Search over pressure for GdCoAgB2 (I-4m2). Target change in volume per atom: -2.64 % ± 0.30 %. Method PET-OMat-S, program UPET. The available settings are 4, 8, 12 and 16 GPa, and no others can be run.

At 12 GPa the result is -6.84 %. Result too low, direction unknown. At 8 GPa: -4.78 %.

A straight line through the last two runs reaches the target near 3.8 GPa. Nearest available setting 4 GPa gives -2.55 %. That meets the target of -2.64 % within tolerance. Search closed after three runs.